A survey of crystals that contain gallium for a chosen shear modulus

Calculations with PET-OMAD-S in UPET 0.3.1 are used to identify which of 10 crystals that contain gallium reaches a shear modulus of 32.5 GPa, within 2.0 GPa, by taking the candidates one at a time. Each candidate's formation energy is available from earlier calculations, and the table that follows sets these values side by side.

```
candidate            formation energy (eV/atom)
Y2Sc3GaN6 (R3)                            -1.56
Al2Ga2PN3 (Pm)                            -0.71
GaInN2 (R3m)                              -0.24
Al3Ga3Sb2As2P2 (Pc)                       -0.27
GaAg6Sb (Pmm2)                             0.00
AlGa3Sb2As2 (Cmm2)                        -0.21
GaCu3N (Pm-3m)                             0.24
AlGaBiAs (R3m)                            -0.05
Ga3SbAsP (Imm2)                           -0.24
Sc2ZnGa (P4/mmm)                          -0.55
```

The choice of candidates is guided by what earlier results show for crystals that contain gallium, namely that those with a higher formation energy mostly have a lower shear modulus. Taking Sc2ZnGa first, we obtain 45.2 GPa. Since the value lies above the target, we turn to a crystal with a higher formation energy, namely AlGa3Sb2As2 with -0.21 eV/atom, and obtain 32.5 GPa. Because this result meets the target of 32.5 GPa within the tolerance, this crystal is the one the search was after.